Among 8 crystals of space group P3m1, one with an effective hole mass of 0.103 mₑ is sought. The tolerance is 0.010 mₑ. Calculations use LDA in Quantum ESPRESSO and cover one candidate per run.

The minimum direct gap of each candidate is known from earlier calculations. The values are listed below.

```
candidate	minimum direct gap (eV)
TiSi2C3	0.6
B6Sb5P	0.7
Mg6Te2SeS3	1.3
Al2CS	2.4
Sc2Al3GaN6	1.8
MgZnHgTe3	0.4
CaZnSeS	1.8
Zn2CdS3	1.4
```

Earlier results cover crystals of space group P3m1. Within this group, the effective hole mass is mostly larger when the minimum direct gap is larger. This trend guides the next choice. The first candidate is B6Sb5P. Its effective hole mass comes out as 0.224 mₑ. The value lies above the target. So the next candidate should have a smaller minimum direct gap. MgZnHgTe3 is chosen, at 0.4 eV. Its result is 0.106 mₑ. This crystal matches the target of 0.103 mₑ. The search is complete after two runs.